For Ti2N (rutile), we look for the thickness of a film with (100) faces at which the mean nearest-neighbour distance equals 2.049 Å within a tolerance of 0.002 Å. The answer is found by running PET-MAD-S 1.6 calculations in UPET at several settings. Runs can be carried out at 5, 7.4, 9.9 and 12.4 Å and at no other settings.

The search begins at 7.4 Å, where the result is 2.038 Å. Because the value falls short of the target and the right direction cannot be told from a single run, a second run is placed at 9.9 Å, with the result 2.048 Å. With this the search was complete, since the result is within the tolerance.